I ask at which biaxial strain in the (010) plane the mean nearest-neighbour distance of HfCd4SnO8 (P2/m) reaches 2.157 Å, within 0.001 Å, and answer it with PBE calculations in VASP. Calculations can be done at -1, -0.5, 0, +0.5 and +1 % and at no other settings.

The run at 0 % comes first and gives 2.153 Å. Because stretching a crystal usually moves its atoms apart, a value that is too low tells me which side to search. I choose +1 % and obtain 2.161 Å. The linear estimate through the last two points is +0.50 %. Taking the nearest available setting, +0.5 %, I obtain 2.157 Å. This is within the tolerance, so I stop here.